### Finding the strain along [010] under uniaxial stress at which Na4AgCl5 (Immm) has a given volume per atom

Exercise: at which strain along [010] under uniaxial stress does the volume per atom of Na4AgCl5 (Immm) reach 22.582 Å³, within 0.009 Å³? We answer this with calculations using PBE in VASP 6.6.1. Calculations are available only at -1.5, -1, -0.5 and 0 %.

At 0 %, the first calculation gives 22.756 Å³. The value so far is too high. We know that stretching a crystal usually gives it more volume. So the next setting is -0.5 %, on the side this points to. It gives 22.697 Å³. By a linear estimate, the target is reached at about -1.47 %. We take -1.5 %, the nearest setting. The run gives 22.584 Å³. That is within the tolerance, and no further run is needed.